A search among crystals of space group P-4m2 that contain phosphorus for a prescribed lattice thermal conductivity at 300 K

Among 12 crystals of space group P-4m2 that contain phosphorus, we seek one with a lattice thermal conductivity at 300 K of 185.0 W/(m K) to within 2.0 W/(m K), calculating the lattice thermal conductivity at 300 K with PBEsol in VASP 6.6.1 for one candidate at a time.

Previously computed values of the transverse speed of sound are collected for all candidates in the following table.

<table>
<tr><th>candidate</th><th>transverse speed of sound (km/s)</th></tr>
<tr><td>Ga2AsP</td><td>3.174</td></tr>
<tr><td>B2SbP</td><td>4.725</td></tr>
<tr><td>Al2AsP</td><td>3.725</td></tr>
<tr><td>Al3InP4</td><td>3.681</td></tr>
<tr><td>Ga2SbP</td><td>2.777</td></tr>
<tr><td>In2SbP</td><td>2.124</td></tr>
<tr><td>Ga3InP4</td><td>3.257</td></tr>
<tr><td>Ga4AsP3</td><td>3.359</td></tr>
<tr><td>Al4AsP3</td><td>4.032</td></tr>
<tr><td>Li2Zn2AsP</td><td>3.375</td></tr>
<tr><td>In4AsP3</td><td>2.489</td></tr>
<tr><td>In2AsP</td><td>2.331</td></tr>
</table>

Among crystals of space group P-4m2 that contain phosphorus, previous calculations show that a higher transverse speed of sound generally accompanies a higher lattice thermal conductivity at 300 K. The selection is informed by this correlation.

1. For the first candidate, In4AsP3, the calculated lattice thermal conductivity at 300 K is 32.6 W/(m K).
2. As this falls short of the target, a crystal with a higher transverse speed of sound is chosen next: B2SbP, with 4.725 km/s, which gives 185.8 W/(m K).

The result agrees with 185.0 W/(m K) within the tolerance, so this crystal is the one sought.